Here we search 13 crystals of space group Cmmm that contain oxygen for a density of 6.1 g/cm³. The tolerance is 0.1 g/cm³. We calculate one candidate after the other with optB88-vdW in SIESTA.

Here is the mean atomic mass of each candidate. These values are already known.

```
candidate	mean atomic mass (u)
TiTaO4	48.80
HfSiO4	45.10
Ta2O5	63.13
YTaO4	55.64
Zn2PbO4	57.42
TaAlO4	45.32
Zn2SiO4	31.83
TiNbO4	34.13
ZrTiO4	33.85
IrRuO4	59.55
ScTaO4	48.32
Zn2SnO4	44.78
Zn2GeO4	38.20
```

Earlier results give us a rule of thumb for crystals of space group Cmmm that contain oxygen. When the mean atomic mass is higher, the density is mostly higher too. This guides which candidate we try.

Our first calculation is for Ta2O5. It gives 7.5 g/cm³. We are above the target. So we look for a lower mean atomic mass. TiTaO4, at 48.80 u, gives 7.1 g/cm³. Too high. The next candidate should have a lower mean atomic mass. We choose Zn2GeO4, whose mean atomic mass is 38.20 u, and get 5.8 g/cm³. We are below the target. So we look for a higher mean atomic mass. Zn2SnO4, at 44.78 u, gives 6.0 g/cm³. So the search ends here, after four runs. This is the crystal we wanted.